We determine the biaxial strain in the (001) plane at which Cs2HgO2 (I4/mmm) has a volume per atom of 30.2 Å³. The tolerance is 0.1 Å³. Calculations use PBE as implemented in VASP. Calculations are available only at -2, -1, 0, +1 and +2 %.

We begin with -2 %, which gives 29.4 Å³. The current result is too low. It is known that stretching a crystal usually gives it more volume. This points to -1 %, which yields 29.8 Å³. We draw a straight line through the last two results. It reaches the target at about 0.0 %. At 0 %, the nearest option, we obtain 30.2 Å³. The target, 30.2 Å³, is thus met within the tolerance. In total the search took three runs.